Which of the crystals that contain magnesium has the wanted maximum zone-centre phonon frequency without LO shift

Question: which of 11 crystals that contain magnesium has a maximum zone-centre phonon frequency without LO shift of 691.42 cm⁻¹, within 20.00 cm⁻¹? The maximum zone-centre phonon frequency without LO shift is calculated with PBE in VASP, one candidate at a time.

Known bulk moduli of the candidates, from earlier calculations:

```
candidate  structure  bulk modulus (GPa)
MgAlInO4         R3m              157.12
MgGeSeS          R3m               56.22
MgGeN2           R3m              128.88
MgCdAg2      Heusler               70.84
MgCdPCl         Pmm2               30.17
KMgSb         P4/nmm               22.52
Mg6TeSe5        P3m1               42.84
MgAu       CsCl type               82.76
MgGa4CdO8      F-43m              157.70
Mg2PI           P3m1               44.08
SrMg2N2        P-3m1               93.14
```

In earlier results for crystals that contain magnesium, bulk moduli and maximum zone-centre phonon frequencies without LO shift mostly rise together. A higher bulk modulus thus suggests a higher maximum zone-centre phonon frequency without LO shift.

MgGeSeS is calculated first and gives 249.01 cm⁻¹.

Too low, so next a crystal with a higher bulk modulus: MgAlInO4, at 157.12 GPa. It gives 685.89 cm⁻¹.

With 685.89 cm⁻¹, MgAlInO4 meets the target. The search took two runs.